The volume per atom of MgCu2SiS4 (I-42m) depends on the biaxial strain in the (001) plane. Runs with LDA in SIESTA are used to find where it comes to 18.259 Å³, within 0.010 Å³. Runs can only be done at 0, +0.75, +1.5 and +2.25 %. Nothing in between is available.

We start at 0 % and obtain 18.048 Å³. So far the result is too low. It is known that stretching a crystal usually gives it more volume. This points to +0.75 % as the next setting, and it gives 18.125 Å³. Joining the last two results by a straight line gives about +2.06 % for the target. At +2.25 %, the nearest setting, the result is 18.266 Å³. This meets the target: at +2.25 %, the value is 18.266 Å³.